### Finding the pressure that gives HfC (rock salt) the wanted Poisson's ratio

Our goal here: a Poisson's ratio of 0.2082 for HfC (rock salt), within 0.0009, by choosing the right pressure. All runs are done with PBEsol in VASP. The settings we are able to run are 0, 4, 8 and 12 GPa, and no others.

The first setting is 4 GPa, which gives 0.2022.

Too low so far. To see which way the value moves, we try 8 GPa and get 0.2080. This value is close enough to the target, and we stop after two runs.